# Search over pressure for a wanted lattice parameter a of Al5NiCuPt2 (P3m1)

The lattice parameter a of Al5NiCuPt2 (P3m1) is to reach 4.0928 Å within 0.0030 Å. The pressure needed is found by calculations with PBE in GPAW. Of all settings, only 0, 1.5, 3 and 4.5 GPa can be used for runs.

The first run, at 0 GPa, gives 4.1163 Å. The result is too high, and pressure usually shortens the lattice parameters. The search therefore continues with 3 GPa, giving 4.0694 Å. By a straight line through the last two runs, the target lies at about 1.5 GPa. Run at 1.5 GPa, the nearest available: 4.0929 Å. That matches 4.0928 Å within tolerance, and the search stops here, after three runs.

The runs described above, in order:

| pressure (GPa) | a (Å) |
|---|---|
| 0 | 4.1163 |
| 3 | 4.0694 |
| 1.5 | 4.0929 |